Searching crystals that contain aluminium for a target effective hole mass

Target: an effective hole mass of 0.37 mₑ, within 0.05 mₑ. Candidates: 12 crystals that contain aluminium. Method: r2SCAN in GPAW, one crystal per run. Previous calculations provide the minimum direct gap for every candidate:

\begin{tabular}{lrr}
\hline
candidate & structure & minimum direct gap (eV) \\
\hline
AlCuSeS & Pmm2 & 1.519 \\
Al2O3 & R-3c & 7.205 \\
Al2BAs3 & P3m1 & 0.504 \\
SrZrAl2O6 & I-42m & 3.262 \\
Sc2AlIn3N6 & Amm2 & 2.044 \\
AlAuSeS & Cc & 2.325 \\
Sc3AlN4 & C2/m & 0.790 \\
Ga3AlAs4 & Amm2 & 1.185 \\
ScAlGaN3 & P3m1 & 2.523 \\
Mg4ScAlO7 & P6\_3/mmc & 4.298 \\
ZrAl2PbO6 & I-42m & 3.098 \\
Al4As3P & P-43m & 1.714 \\
\hline
\end{tabular}

We rely on a trend seen earlier for crystals that contain aluminium: where the minimum direct gap is larger, the effective hole mass is mostly larger as well. This helps decide which candidate comes next.

1. The calculation for Sc2AlIn3N6, our first candidate, returns 1.53 mₑ.
2. Too high. We move to a crystal with a smaller minimum direct gap, namely Al2BAs3 (0.504 eV), which gives 0.24 mₑ.
3. A straight line through the last two results suggests a minimum direct gap near 0.659 eV. Sc3AlN4, at 0.790 eV, is the nearest remaining candidate and yields 0.40 mₑ.

Sc3AlN4 meets the target with 0.40 mₑ.